This section determines the biaxial strain in the (001) plane at which the volume per atom of YSc2In2N5 (Imm2) reaches 12.667 Å³, within 0.020 Å³, using PBEsol calculations in VASP. Runs can be carried out at -0.8, 0, +0.8 and +1.6 %, and at no other setting.

A first calculation at 0 % yields 12.374 Å³. Physical reasoning fixes the next step. The present value is too low, and stretching a crystal usually gives it more volume, so the search continues with +1.6 %, giving 12.658 Å³. This value lies within the tolerance of the target, so the search stops here.